## Setting the mean nearest-neighbour distance of MnSi (P2_13) by means of biaxial strain in the (001) plane

The task is to find the biaxial strain in the (001) plane at which the mean nearest-neighbour distance of MnSi (P2_13) reaches 2.284 Å, within 0.001 Å. Calculations with MACE-MPA-0 in MACE answer this. Calculations are available only at -2.4, -1.6, -0.8 and 0 %.

The first run is at 0 %. It gives 2.294 Å. A result that is too high calls for a change of setting. The change is chosen because stretching a crystal usually moves its atoms apart. -0.8 % is taken next. It yields 2.284 Å. The tolerance is met. The search took two runs in total.